## Biaxial strain in the (0001) plane and the mean nearest-neighbour distance of MoN (P6_3/mmc)

For MoN (P6_3/mmc), we look for the biaxial strain in the (0001) plane at which the mean nearest-neighbour distance equals 2.158 Å within a tolerance of 0.002 Å. The answer is found by running revPBE calculations in SIESTA 5.4.2 at several settings. The settings available for runs are -2, -1, 0, +1 and +2 %, and each run uses exactly one of them.

Starting at 0 %, the value obtained is 2.173 Å. The value so far was too high, and since stretching a crystal usually moves its atoms apart, the search moved to -2 %, which gave 2.157 Å.

As this lies within the tolerance of the target, the search ended at this point. If the runs are interpolated, exactly 2.158 Å is expected at about -1.88 %.